Screen of crystals of space group R-3m that contain selenium by volume per atom

The target is a volume per atom of 28.67 Å³, with a tolerance of 0.40 Å³, among 11 crystals of space group R-3m that contain selenium. Each candidate is calculated in turn with r2SCAN in VASP. The mean atomic mass is already known for every candidate and is listed below.

| candidate | mean atomic mass (u) |
|---|---|
| ZnPbSe2 | 108 |
| CsLuSe2 | 116 |
| Rb2PbSeSO6 | 53 |
| VGaSe2 | 70 |
| TlSbSe2 | 121 |
| Sn2SeS3 | 69 |
| HgSnSe2 | 119 |
| Mg2SeS | 40 |
| AgBiSe2 | 119 |
| GaCuSe2 | 73 |
| Cd4SnSe5 | 96 |

Within crystals of space group R-3m that contain selenium, earlier results point to a larger volume per atom for those with a higher mean atomic mass, in most cases. This serves as a guide in the search.

First in line is VGaSe2, with a volume per atom of 20.98 Å³.

With the result too low, TlSbSe2 follows, having a higher mean atomic mass of 121 u. It gives 28.78 Å³.

This is the crystal that was looked for, so the search ends here.